The question was at which biaxial strain in the (001) plane the density of Fe3Ni5 (Pmm2) would come to 8.483 g/cm³, with a tolerance of 0.010 g/cm³. Calculations with PBE in VASP 6.6.1 were used to answer it. Calculations were possible only at -1, -0.5, 0, +0.5 and +1 %, so the search was restricted to these settings.

The first run, at +1 %, gave 8.427 g/cm³.

The value at that point was too low. Since stretching a crystal usually lowers its density, the next run used 0 %, which gave 8.533 g/cm³.

Drawing a straight line through the last two results gave about +0.47 % for the target. The run at +0.5 %, the nearest possible setting, gave 8.480 g/cm³.

That result was close enough to 8.483 g/cm³, so the search stopped after three runs.